We sought the pressure at which the mean nearest-neighbour distance of SrZr3O6 (R32) reached 2.103 Å to within 0.002 Å, using MACE-MPA-0+D3(BJ) calculations in MACE 0.3.16. The search was limited to the settings for which runs were possible, namely 0, 5, 10 and 15 GPa.

A first run at 0 GPa gave 2.127 Å. So far the value had been too high. As pressure usually brings the atoms closer together, the search continued at 10 GPa, where the result was 2.104 Å. That result lay close enough to the target of 2.103 Å, so no further runs were made.